We sought, among 16 gold-doped crystals, a crystal with a substitution energy of 4.4 eV to within 0.2 eV. Candidates were calculated one after another with PBEsol using VASP. The following table gives the distance to the site's neighbours of the candidates, taken from earlier calculations.

| candidate | crystal structure | defect | mean distance to neighbours (Å) |
|---|---|---|---|
| MgCd3S4 | R3m | Au-doped, cell of 32 atoms | 2.4735 |
| HfNi2Si2 | I4/mmm | Au-doped, cell of 25 atoms | 2.4001 |
| MgCd4O5 | C2/m | Au-doped, cell of 30 atoms | 2.3493 |
| Li6ZnCd | R-3m | Au-doped, cell of 32 atoms | 2.8906 |
| PdPtSi | I-4m2 | Au-doped, cell of 24 atoms | 2.5106 |
| PtSn | NiAs type | Au-doped, cell of 32 atoms | 2.7883 |
| Al2CoAg | P4/mmm | Au-doped, −3% biaxial strain in the (001) plane, cell of 32 atoms | 2.8188 |
| Al2CuPt | P4mm | Au-doped, cell of 32 atoms | 2.7383 |
| Mg2SiGeO6 | R3 | Au-doped, cell of 40 atoms | 2.2639 |
| ScZnInO4 | R3m | Au-doped, cell of 28 atoms | 2.2151 |
| MgSe | zinc blende | Au-doped, cell of 54 atoms | 2.5823 |
| ZnNiSb | half-Heusler | Au-doped, cell of 24 atoms | 2.6953 |
| PtN2 | Pa-3 | Au-doped, cell of 24 atoms | 2.1461 |
| MgZnCdO3 | P2_1/m | Au-doped, cell of 24 atoms | 2.3653 |
| Zn2CdSeS2 | P3m1 | Au-doped, cell of 24 atoms | 2.4854 |
| TaAlFe2 | Heusler | Au-doped, cell of 32 atoms | 2.6363 |

Among gold-doped crystals, a larger distance to the site's neighbours has mostly been found together with a lower substitution energy in earlier results, and the selection of candidates was guided accordingly.

1. The calculation for Au-doped Al2CoAg, taken first, gives -0.5 eV.
2. With the value below the target, the search moved to Au-doped MgCd4O5, a crystal with a smaller distance to the site's neighbours (2.3493 Å), which gives 3.2 eV.
3. Linear estimation from the two most recent results points to a distance to the site's neighbours of about 2.1970 Å. Among the remaining crystals, Au-doped ScZnInO4, with 2.2151 Å, is closest and gave 4.3 eV.

This agrees with the target of 4.4 eV within the tolerance, so this crystal is the one sought, identified after three runs.